Finding a crystal with a wanted minimum direct gap among crystals that contain silicon

We are looking for a crystal among 14 crystals that contain silicon whose minimum direct gap is 4.465 eV, to within 0.200 eV. Each candidate is calculated with optB88-vdW in CP2K, one after the other.

We start from the volume per atom of each candidate, which earlier calculations provide:

```
candidate	volume per atom (Å³)
SiC (wurtzite)	10.5
Si3Ge7 (Cm)	22.9
SiO2 (I4_1/amd)	8.8
Si3Ge2C5 (P3m1)	11.2
Zn2SiGeAs4 (I-4)	23.2
SiGe3SnPbN8 (Pm)	13.8
TiSi3O8 (C2/m)	8.6
SiSn (R-3m)	28.2
HfSiC2 (P3m1)	13.1
HfSiC2 (R3m)	13.1
ZrHfSi2O8 (I-4m2)	10.9
SiO2 (CdI2 type)	9.3
CdSiAs2 (I-42d)	25.1
HfSi3O8 (C2/m)	9.0
```

Earlier results for crystals that contain silicon show that those with a larger volume per atom mostly have a smaller minimum direct gap. We use this to guide the choice of candidates.

For the first candidate, Zn2SiGeAs4, the result is 0.237 eV.

This falls short of the target. A candidate with a smaller volume per atom is needed, and SiC, with a volume per atom of 10.5 Å³, gives 4.355 eV.

This is within the tolerance, so this crystal is the one sought.